**Solution: the biaxial strain in the (0001) plane needed for a given density of states near the Fermi level of Ba2N (R-3m)**

At which biaxial strain in the (0001) plane does the density of states near the Fermi level of Ba2N (R-3m) reach 0.633 states/eV per atom, within 0.004 states/eV per atom? Calculations with revPBE in Quantum ESPRESSO 7.5 answer this. Before these calculations, the structures had been relaxed with r2SCAN. The available settings are -2.4, -1.2, 0, +1.2 and +2.4 %, and no other values can be run.

We start at 0 %. The result is 0.592 states/eV per atom. Too low so far. To learn which way the value moves, we make a second run at +2.4 %, which gives 0.548 states/eV per atom. A linear estimate based on the last two runs gives about −2.2 %. Running at the nearest setting, −2.4 %, yields 0.631 states/eV per atom. This is within the tolerance of the target, so the search ends here.